This page tracks a search among 12 crystals that contain gallium. The goal is a band gap of 2.06 eV, give or take 0.10 eV. Candidates are calculated one by one with TPSS in VASP 6.6.1. The mean nearest-neighbour distance of every candidate is already known from earlier calculations. Here they are.

```
candidate     structure  mean nearest-neighbour distance (Å)
GaInP2            P-4m2                                2.440
GaP           rock salt                                2.567
YSc2GaN4           R-3m                                2.258
GaInSb2             R3m                                2.721
ScGaO3              R32                                2.009
AlGa2N3            P3m1                                1.926
GaAlN2           P4/nmm                                2.039
Ga6SbP5            P3m1                                2.398
AlGaIn4As3P3         Cm                                2.497
GaFe3             Fm-3m                                2.467
Sc2GaInO6         P-6m2                                2.044
Al2GaInSb4         Amm2                                2.700
```

The choice is guided by earlier results for crystals that contain gallium. They show that a larger mean nearest-neighbour distance mostly comes with a smaller band gap.

The search begins with GaFe3, which gives 0.00 eV. This is too low. So we pick a crystal with a smaller mean nearest-neighbour distance: ScGaO3, at 2.009 Å. It gives 3.89 eV. A straight line through the last two results puts the target at a mean nearest-neighbour distance of about 2.224 Å. Of the remaining candidates, YSc2GaN4 comes nearest (2.258 Å). It gives 0.50 eV. The result is below the target. The next candidate should have a smaller mean nearest-neighbour distance. We take GaAlN2, whose mean nearest-neighbour distance is 2.039 Å, and get 2.06 eV. This crystal meets the target of 2.06 eV within the tolerance. We stop here, after four runs.